# Biaxial strain in the (0001) plane and the volume per atom of AlIn3As4 (R3m)

For AlIn3As4 (R3m), the biaxial strain in the (0001) plane is varied until the volume per atom reaches 26.54 Å³, within 0.04 Å³. Each value comes from PBEsol in VASP 6.6.1. Settings available for runs: -2.4, -1.6, -0.8 and 0 %. Intermediate values are not covered.

At -1.6 %, the calculation gives 26.24 Å³.

So far the result is too low. It is known that stretching a crystal usually gives it more volume, so 0 % is the next setting to try. It gives 26.84 Å³.

A straight line through the last two runs reaches the target at about -0.80 %. The nearest available setting is -0.8 %, which gives 26.54 Å³.

This matches the target of 26.54 Å³ within tolerance. The search stops after three runs.